Which of 9 crystals of space group P3m1 that contain oxygen has an effective electron mass of 0.37 mₑ, within 0.02 mₑ? The effective electron mass is calculated for one candidate at a time with PBE in SIESTA.

The table below lists the band gap of the candidates, as obtained in earlier calculations.

```
candidate	band gap (eV)
SiGe3O8	2.581
Zn5CdO6	0.302
Ba2SrZr2SnO9	3.807
SiC3O8	1.954
BaSrCaMgSi2O8	4.740
SiSn3O8	1.527
MgZnSnO3	0.871
MgZn2CdO4	0.610
ScGa2InO6	1.690
```

Earlier results for crystals of space group P3m1 that contain oxygen show a tendency for the effective electron mass to be larger when the band gap is larger. This is used to guide the selection. The first candidate is MgZn2CdO4, with an effective electron mass of 0.17 mₑ. The value falls short of the target, so we turn to a larger band gap and calculate ScGa2InO6 (1.690 eV), which yields 0.23 mₑ. A linear estimate from the last two results places the target near a band gap of 4.210 eV. The closest remaining candidate is Ba2SrZr2SnO9 (3.807 eV), which yields 0.81 mₑ. From the last two results, a linear estimate suggests a band gap of about 2.201 eV. We therefore calculate SiC3O8, whose band gap of 1.954 eV is the closest left, and obtain 0.75 mₑ. For the wanted crystal, the guiding rule and the computed results point to a band gap in the range from 1.690 eV to 1.954 eV. None of the candidates not yet tried lies within that range, and so the search stops after the four runs. The nearest value we obtained was 0.23 mₑ, for ScGa2InO6.